## Selecting from crystals of three elements by effective hole mass

Among 9 crystals of three elements, one with an effective hole mass of 0.443 mₑ within 0.030 mₑ is sought. rev-vdW-DF2 calculations in CP2K, one candidate at a time. The structures used had been relaxed with PBEsol.

The minimum direct gap of the candidates, from earlier calculations:

```
candidate  structure  minimum direct gap (eV)
ZnPb2Se3        P3m1                    1.248
Si5GeN8           Pm                    4.357
YClO          P4/nmm                    5.120
Al2GaAs3        Imm2                    1.367
Mg2GeO4       spinel                    3.377
TiSiC2          P3m1                    0.662
HfTiO4          C2/m                    3.005
Sc4InN5         I4/m                    1.486
AlInP2          P3m1                    1.538
```

The search is guided by earlier results for crystals of three elements: where the minimum direct gap is larger, the effective hole mass is mostly larger as well.

Candidate 1 is Al2GaAs3, with an effective hole mass of 0.183 mₑ. Since the result falls short, the next pick has a larger minimum direct gap: Sc4InN5 at 1.486 eV, yielding 0.447 mₑ. Close enough to 0.443 mₑ, so this is the crystal sought.